The density of SiGe2C (P-4m2) as a function of biaxial strain in the (001) plane

We seek the biaxial strain in the (001) plane that brings the density of SiGe2C (P-4m2) to 4.82 g/cm³. The tolerance is 0.01 g/cm³. Calculations use revPBE+D3(BJ) in CP2K. Calculations are available only at -2, -1, 0, +1 and +2 %.

The search begins at 0 %, with a result of 4.75 g/cm³. So far the value is too low. The next setting is -2 %, chosen because stretching a crystal usually lowers its density. It gives 4.89 g/cm³. A linear estimate from the last two runs gives about -1.0 %. We run at -1 %, the closest setting, and obtain 4.82 g/cm³. It matches the target of 4.82 g/cm³ within the tolerance. No further runs are needed.